Suppose we want the transverse speed of sound of SrGaGeH (P3m1) to be 2.755 km/s, give or take 0.030 km/s. What share of Ge replaced by Si is needed? Calculations with PET-OMAD-S, using UPET 0.3.1, will tell us. Only the following settings are available for the runs: 0, 33.3, 66.7 and 100 %.

A first run at 66.7 % returns 2.822 km/s. That is too high, and a single run cannot tell us which way to go, so we make a second run at 100 %. It gives 2.999 km/s. We moved in the wrong direction. Going to the other side, at 0 %, gives 2.525 km/s. If we draw a straight line through the last two results, it meets the target at roughly 49 %. We therefore run at 33.3 %, the closest available setting, and get 2.663 km/s. The settings 33.3 % and 66.7 % are neighbours, and the target of 2.755 km/s lies between their results, but neither result is within the tolerance. The closest is 66.7 %, with 2.822 km/s. A straight line between the two results would reach the target at about 53 %.